Biaxial strain in the (111) plane as a means of setting the in-plane stress of Li2O (antifluorite)

At which biaxial strain in the (111) plane does the in-plane stress of Li2O (antifluorite) reach 2.225 GPa, within 0.500 GPa? Calculations with rigid-ion Morse in LAMMPS are used to answer this. Calculations are available at -2, -1, +1 and +2 % and at no other settings.

The search opens with a run at −1 %, which gives −2.457 GPa. So far the result is too low. It is known that more stretching needs more tensile stress, and this points the search toward +2 %. The value there is 4.304 GPa.

A linear estimate from the last two results puts the target near +1.1 %. The closest setting that can be used is +1 %, where the result is 2.262 GPa. The target of 2.225 GPa is thereby met within the tolerance, after three runs in all.